Films with (11-20) faces: search for a crystal with the required electron affinity

Among 9 films with (11-20) faces, a crystal with an electron affinity of 1.7 eV (tolerance 0.1 eV) was sought. Each candidate was calculated in turn with PBE in Quantum ESPRESSO 7.5. The band gap of each candidate was already known from earlier calculations and is listed below.

```
candidate,crystal structure,film,band gap (eV)
In3AsP2(11-20),P3m1,4.3 Å,1.7
MgZn4Se4S(11-20),R3m,8.1 Å,2.1
PbSb2O6(11-20),P-31m,10.8 Å,2.3
Al3Ga2N5(11-20),–,"8 Å, Ga at the surface",2.3
Ga3SbAsP(11-20),P3m1,6.2 Å,0.4
Cd5Se2S3(11-20),R-3m,4.0 Å,1.1
Mg2BeCd2Te5(11-20),R3m,9.0 Å,1.9
ZnGeO3(11-20),R3c,5.1 Å,1.4
K2BrCl(11-20),R-3m,4.6 Å,4.2
```

Among films with (11-20) faces, earlier data showed band gap and electron affinity mostly moving in opposite directions: a larger band gap usually meant a smaller electron affinity. Candidates were picked accordingly.

PbSb2O6(11-20) was calculated first. Its electron affinity came out at 4.9 eV.

With the result too high, the search moved to a larger band gap: K2BrCl(11-20) (4.2 eV), which gave 1.7 eV.

This crystal matched the requirement, and the search ended after two runs.